Search over biaxial strain in the (0001) plane for a chosen band gap of AlInAsP (R3m)

The aim is to find the biaxial strain in the (0001) plane that brings the band gap of AlInAsP (R3m) to 1.536 eV, with a tolerance of 0.007 eV. Runs were done with HSE06@PBE in GPAW 26.7.0. Structural relaxation was done separately with PBEsol, and the relaxed structures were used as input. It should be kept in mind that calculations are possible at 0, +1, +2 and +3 % and at no other settings.

At +2 %, a value of 1.460 eV is obtained. Too low a value is obtained. To find the direction, a further run was made at +1 %, with a result of 1.510 eV. The change was in the right direction but too small, so the next run was made further on, at 0 %. This gives 1.540 eV. With this, the tolerance is satisfied and the search was stopped.